CuGe3Te4 (Cmmm): locating the pressure that yields a chosen volume per atom

The question is at which pressure the volume per atom of CuGe3Te4 (Cmmm) reaches 24.3 Å³, within 0.1 Å³. Calculations with PBE in VASP are used to answer it. The accessible settings are limited to 0, 2, 4, 6 and 8 GPa, and the answer is therefore confined to these values.

A first calculation was made at 0 GPa. It gave 25.2 Å³. The present result is too high, and because pressure lowers the volume per atom, the appropriate side of the range is clear. The next run, at 4 GPa, returned 23.6 Å³. A straight line through the last two runs reaches the target at about 2.2 GPa. The nearest available setting, 2 GPa, gave 24.3 Å³. The target is thus met within the tolerance, and the search concludes.